Using r2SCAN in VASP 6.6.1, we calculate the mean nearest-neighbour distance of CoNi2PtSi4 (Pm) at several values of the biaxial strain in the (001) plane until it reaches 2.2972 Å, within 0.0020 Å. Here the available settings are -1.2, 0, +1.2 and +2.4 %, and results exist for no others.

At 0 %, the first run gives a value of 2.2943 Å. The result up to now is too low. It is known that stretching a crystal usually moves its atoms apart, so the setting should be changed in that sense, and we therefore try +2.4 %, obtaining 2.3081 Å. The results at 0 % and +2.4 % lie on either side of the target. A run at +1.2 %, between these settings, gives 2.3020 Å. Although 2.2972 Å falls between the results for the neighbouring settings 0 % and +1.2 %, neither of them comes within the tolerance, so the search ends without a match. Of the two, 0 % comes closest with 2.2943 Å, and interpolating linearly between them puts the target near +0.5 %.

The following table gathers the runs from the steps above, kept in the sequence in which they were made.

```
strain (%)  mean nearest-neighbour distance (Å)
0                                        2.2943
2.4                                      2.3081
1.2                                      2.3020
```